The aim here is to find the pressure that gives NbN (NiAs type) a c-axis product of resistivity and mean free path of 15.78 ×10⁻¹⁶ Ω m², within 0.02 ×10⁻¹⁶ Ω m². I ran the calculations with PBEsol in the unnamed code. The available settings are 0, 4, 8 and 12 GPa. No runs are possible between or beyond these values.

The first run, at 0 GPa, gave 16.08 ×10⁻¹⁶ Ω m².

Starting from the extreme setting gave a result above the target, so there was only one direction left to go. I moved to 8 GPa, and the result was 15.78 ×10⁻¹⁶ Ω m². Since this lies within the tolerance, no further runs were needed. The search took two runs in total.